A target mean nearest-neighbour distance among crystals that contain indium

Which of 11 crystals that contain indium has a mean nearest-neighbour distance of 2.54 Å, within 0.03 Å? Calculations with PET-MAD-S 1.6+D3(BJ) in UPET, one candidate at a time, can find out.

The table below lists the mean atomic mass of each candidate, known beforehand.

```json
[
  {"candidate": "AlInO3", "structure": "Cc", "mean atomic mass (u)": 38.0},
  {"candidate": "InSe", "structure": "Pnnm", "mean atomic mass (u)": 96.9},
  {"candidate": "Al2GaIn3N6", "structure": "P3m1", "mean atomic mass (u)": 46.0},
  {"candidate": "In3Sb2As", "structure": "Imm2", "mean atomic mass (u)": 110.5},
  {"candidate": "In2TeS", "structure": "R3m", "mean atomic mass (u)": 97.3},
  {"candidate": "LiIn3P2Te2", "structure": "P-4m2", "mean atomic mass (u)": 83.6},
  {"candidate": "Y2Sc2GaInN6", "structure": "C2", "mean atomic mass (u)": 44.7},
  {"candidate": "InS", "structure": "Pnnm", "mean atomic mass (u)": 73.4},
  {"candidate": "In2BiSbTe6", "structure": "Cm", "mean atomic mass (u)": 132.6},
  {"candidate": "In2SeS", "structure": "Pmn2_1", "mean atomic mass (u)": 85.2},
  {"candidate": "Sc3InN4", "structure": "C2/m", "mean atomic mass (u)": 38.2}
]
```

Earlier results for crystals that contain indium show that those with a higher mean atomic mass mostly have a larger mean nearest-neighbour distance as well, which helps guide the choice. The search starts with AlInO3, which gives 1.82 Å. To bring the value up, a crystal with a higher mean atomic mass is chosen: In3Sb2As, at 110.5 u. It gives 2.70 Å. By a linear estimate from the last two results, the target lies near a mean atomic mass of 97.3 u. The closest remaining candidate is In2TeS, at 97.3 u, which yields 2.69 Å. Too high, then. Next is LiIn3P2Te2, whose mean atomic mass of 83.6 u is lower, and it yields 2.61 Å. Joining the last two results with a straight line points to a mean atomic mass of roughly 71.6 u. That makes InS, with 73.4 u, the next choice. It returns 2.52 Å. This is the crystal the search was looking for, found after five runs.